Take 12 crystals of space group I4/mmm that contain platinum. We look for a volume per atom of 11.80 Å³, with a tolerance of 0.20 Å³. We calculate one crystal after another with PET-OMat-S in UPET.

The mean atomic mass is available for all candidates. Here are the values:

| candidate | mean atomic mass (u) |
|---|---|
| Co2PtMo | 102 |
| NdPt2Si2 | 118 |
| Fe2NiPt | 91 |
| BaPt2B2 | 110 |
| YPt2Sn2 | 143 |
| Pt2Ge | 154 |
| V8Pt | 67 |
| Co2NiCu11Pt2 | 79 |
| Co3Ni2Pt2 | 98 |
| Pt5Rh3 | 161 |
| CuPt3 | 162 |
| MnCoNi4Pt2Mo8 | 94 |

Among crystals of space group I4/mmm that contain platinum, earlier results link the two properties. A higher mean atomic mass mostly comes with a larger volume per atom. That guides the next choice.

We calculate Pt2Ge first and get 17.09 Å³.

Too high. We move to Co2PtMo, whose mean atomic mass is lower at 102 u. That gives 13.06 Å³.

Use the last two results for a linear estimate. It gives a mean atomic mass near 86 u. The best match left is Fe2NiPt, at 91 u, which gives 11.79 Å³.

That result falls inside the tolerance. The search ends here with this crystal, after three runs.